**Screening crystals with the half-Heusler structure by density**

Goal: a density of 6.8 g/cm³, to within 0.1 g/cm³. The candidates are 10 crystals with the half-Heusler structure. vdW-DF-cx calculations in SIESTA are run for one at a time.

The table lists the known mean atomic mass of each candidate:

```
candidate  mean atomic mass (u)
VCoSi                     45.99
LiTlGe                    94.65
LiMgSb                    51.00
ScPdP                     60.78
CoSiGe                    53.22
ScPdSb                    91.05
CoNiSi                    48.57
MnNiSb                    78.46
ScPdAs                    75.43
NiPdSi                    64.40
```

The choice is guided by earlier results. In crystals with the half-Heusler structure, a higher mean atomic mass mostly comes with a higher density. First up: LiMgSb, with a density of 3.9 g/cm³. Too low. We move to a higher mean atomic mass and pick LiTlGe (94.65 u). The result is 6.8 g/cm³. Close enough. This is the crystal with a result near 6.8 g/cm³, and no more candidates are needed.